A crystal with a mean nearest-neighbour distance of 2.469 Å within 0.020 Å is sought among 16 crystals that contain sulfur. The calculations, performed one candidate at a time, employ PBEsol in the unnamed code. For every candidate, the mean atomic mass is available beforehand and is summarized in the table.

| candidate | mean atomic mass (u) |
|---|---|
| Zn2Cd3Te3S2 (R3m) | 91.49 |
| Mg3Sn2S2 (R-3m) | 53.49 |
| Cu2GeSe2S (Cmc2_1) | 64.95 |
| Sr2Li2SeSF2 (P4mm) | 42.27 |
| Lu3Sb2S (P-3m1) | 133.41 |
| Ge2TeS (Pmmn) | 76.23 |
| Li2ZnSiS4 (Pmn2_1) | 29.45 |
| AlBiS3 (R3c) | 66.43 |
| ScGaCu2S4 (I-42m) | 46.25 |
| CaHfS3 (Pnma) | 62.95 |
| Nb2S5 (Pmmn) | 49.44 |
| Zn2AlAgSe2S2 (Fmm2) | 60.96 |
| LiCuS (P-42m) | 34.18 |
| Cd3HgTeSe2S (Cm) | 106.93 |
| Zr4HfS10 (Immm) | 57.60 |
| V5S4 (I4/m) | 42.55 |

Within crystals that contain sulfur, a higher mean atomic mass has mostly been found together with a larger mean nearest-neighbour distance in previous results, and this observation informs which candidate is examined next.

The first candidate is Zn2AlAgSe2S2, with a calculated mean nearest-neighbour distance of 2.347 Å. The value lies below the target. The next candidate, AlBiS3, has a higher mean atomic mass of 66.43 u and gives 2.458 Å. This identifies the crystal sought, and no further candidates need to be examined.